### Matching a wanted formation energy among crystals of space group C2/m

Among 12 crystals of space group C2/m, we look for one with a formation energy of -2.59 eV/atom, within 0.10 eV/atom. The formation energy is calculated with r2SCAN in VASP 6.6.1 for one candidate after another. Earlier calculations have already provided the mean nearest-neighbour distance for all candidates. They are collected in the following table.

```
candidate,mean nearest-neighbour distance (Å)
Y3Sc4N7,2.2948
Hf5N5O2,2.1598
NbW2Si4Ge2,2.6253
LiAgBi2I8,3.0501
TaAlO4,1.8638
In2O3,2.0903
Nb3WO8,1.9967
LuYSi2O7,1.7371
Ti2Co3PtIr2,2.6205
Na6CdSn2,3.0412
TaNbRe2,2.7415
W6Mo,2.7417
```

Among crystals of space group C2/m, a larger mean nearest-neighbour distance has mostly gone together with a higher formation energy in earlier results, and this guides our choice. The first candidate is Hf5N5O2, and its formation energy comes out as -2.44 eV/atom. The value lies above the target. Moving to a smaller mean nearest-neighbour distance, we calculate In2O3, whose mean nearest-neighbour distance is 2.0903 Å, and get -1.79 eV/atom. Contrary to the rule of thumb, In2O3 took us further from the target. The mean nearest-neighbour distance is evidently not the only factor, so we carry on. Since we are above the target, we choose a crystal with a smaller mean nearest-neighbour distance. TaAlO4, at 1.8638 Å, gives -3.24 eV/atom. By a straight-line estimate, we want a mean nearest-neighbour distance of about 1.9653 Å. The remaining candidate closest to this is Nb3WO8, at 1.9967 Å, and it gives -2.59 eV/atom. This value is within the tolerance, so this crystal is the one we wanted.